Which biaxial strain in the (10-10) plane gives ZnCdTeSe (R3m) a maximum zone-centre phonon frequency without LO shift of 309.5 cm⁻¹, within 0.6 cm⁻¹? Runs with Stillinger-Weber in LAMMPS settle the question. Calculations are available only at the following settings: -2.4, -1.2, 0, +1.2 and +2.4 %.

A first run is made at 0 %. It gives 301.3 cm⁻¹. A second run is needed to find the direction, since the value is too low. At -1.2 % it gives 305.4 cm⁻¹. A linear estimate from the last two runs points to about -2.4 %. The closest setting available is -2.4 %, which gives 309.1 cm⁻¹. With this value inside the tolerance, the search is complete after three runs.

The following table gives every run in order of execution.

```
strain (%)	max. phonon at Γ, no LO shift (cm⁻¹)
0	301.3
-1.2	305.4
-2.4	309.1
```